Problem: which of 14 crystals that contain oxygen has a band gap of 3.01 eV, within 0.20 eV? The band gap is calculated for one candidate at a time with LDA in VASP. For every candidate, the mean atomic mass is known in advance:

```
candidate   structure  mean atomic mass (u)
SrZrFe2O6      P4/mmm                 38.65
MgCoO2           Pmmm                 28.81
GdAlO3           P3m1                 46.45
Ba2NbBiO6      P4/mmm                 67.25
KAlRu2O6         Imm2                 36.42
SiGePb2O6          Cm                 61.11
MoO3           Pna2_1                 35.99
Zn2Al3GaO8         Cm                 29.24
Hf3WO8          P-4m2                 70.61
SrCaTi2O6       I-42m                 31.94
Li3BrO          Pm-3m                 23.34
VInPb2O6         Amm2                 67.62
ScAlO3           C2/m                 23.99
Lu2AlGaO6          R3                 54.26
```

For crystals that contain oxygen, a higher mean atomic mass mostly goes with a smaller band gap, as earlier results show. We use this to choose.

The first candidate is SrZrFe2O6, whose band gap comes out as 0.00 eV. To bring the value up, the next candidate has a lower mean atomic mass: ScAlO3 (23.99 u). It returns 3.95 eV. Drawing a straight line through the last two points suggests a mean atomic mass of roughly 27.48 u. We take MgCoO2, with 28.81 u, and obtain 0.00 eV. After three runs, the search stops. Given the results and the guiding rule, the wanted crystal should have a mean atomic mass between 23.99 u and 28.81 u, yet no candidate still untried lies in that range. Of all the crystals computed, ScAlO3 came closest, with 3.95 eV.